The aim is to find the biaxial strain in the (0001) plane at which the volume per atom of AlGa3Sb2As2 (R3m) reaches 27.1 Å³, within 0.1 Å³. Calculations with MACE-MPA-0 in MACE are used to answer this. Runs can be performed at 0, +0.75, +1.5 and +2.25 %, and at no settings in between.

A first calculation at 0 % returns 26.8 Å³. At this point the result is too low. It is known that stretching a crystal usually gives it more volume. This points the search toward +1.5 %, where the value is 27.4 Å³.

According to a straight line through the previous two runs, the target lies at about +0.75 %. At +0.75 %, the setting closest to this, the calculation gives 27.1 Å³. Since this falls within the tolerance, the search is finished.

All runs are collected in the following table in the order in which they were carried out.

```
strain (%)  volume per atom (Å³)
0                           26.8
1.5                         27.4
0.75                        27.1
```